# Finding the strain along [100] under uniaxial stress that gives CaGaPt (Pnma) the wanted mean nearest-neighbour distance

Calculations with the unnamed code at the r2SCAN level are employed to determine the strain along [100] under uniaxial stress at which the mean nearest-neighbour distance of CaGaPt (Pnma) equals 2.7218 Å within 0.0007 Å. It should be kept in mind that the available settings are limited to -2, -1, 0, +1 and +2 %.

The opening run is made at +1 % and returns 2.7237 Å. The result so far was too high, and since stretching a crystal usually moves its atoms apart, the next run used 0 %, which gave 2.7218 Å. This value is within the tolerance of the target, so no further runs were needed, and the search was complete after two runs.